Search for a target electron affinity among films with (001) faces

The search seeks, among 11 films with (001) faces, one with an electron affinity of 4.4 eV to within 0.2 eV, calculating each candidate in turn with PBE in GPAW 26.7.0. Structures had previously been relaxed with PBEsol.

The band gap of each candidate, known from earlier calculations, is listed below.

```
candidate       crystal structure                     film  band gap (eV)
TeO2(001)                P4_12_12                    7.4 Å          3.335
K2MgH2F2(001)              I4/mmm                   13.3 Å          3.497
Ti2SeO3(001)                    –   9 Å, Se at the surface          1.671
CsCNO(001)                   Pnma                   11.2 Å          4.436
LiInO2(001)              I4_1/amd                    7.0 Å          1.002
GaInO3(001)                  C2/m                   11.8 Å          0.566
Li3Ag2I5(001)                   –  15 Å, Ag at the surface          1.034
CO2(001)                 P4_12_12                    4.2 Å          5.410
TiO2(001)                  P2_1/c                    4.9 Å          2.758
BaO(001)                rock salt                   16.8 Å          2.093
Zr3Sn2O10(001)                  –   8 Å, Sn at the surface          1.531
```

The choice is guided by earlier results for films with (001) faces, in which the electron affinity is mostly smaller where the band gap is larger.

The first candidate, Li3Ag2I5(001), gives an electron affinity of 3.9 eV. Since the value is too low, GaInO3(001) follows, with its smaller band gap of 0.566 eV. The result is 6.0 eV. A straight line through the last two results puts the target at a band gap of about 0.923 eV. Of those left, LiInO2(001) comes nearest (1.002 eV) and gives 4.3 eV. The search ends here, as this crystal fulfils the requirement.